Dependence of the minimum direct gap of GeSb2S4 (R3m) on strain along [0001] under uniaxial stress

At which strain along [0001] under uniaxial stress does the minimum direct gap of GeSb2S4 (R3m) come to 0.450 eV, within 0.004 eV? We answer this with LAK calculations in VASP 6.6.1. The crystal structures had been relaxed with r2SCAN+rVV10 before these calculations. Calculations are available only at -1, -0.5, 0, +0.5 and +1 %.

Starting at -0.5 %, we obtain 0.398 eV.

The value is too low. One run cannot indicate the direction, so we add a second run at +0.5 %, which gives 0.440 eV.

The last step moved in the right direction but not far enough, so the next run is at +1 %, further on. It gives 0.462 eV.

The search ends unsuccessfully: +0.5 % and +1 % are neighbours whose results enclose 0.450 eV, yet both miss the tolerance. Interpolating linearly gives about +0.73 %. Of the two, +0.5 % is closer, at 0.440 eV.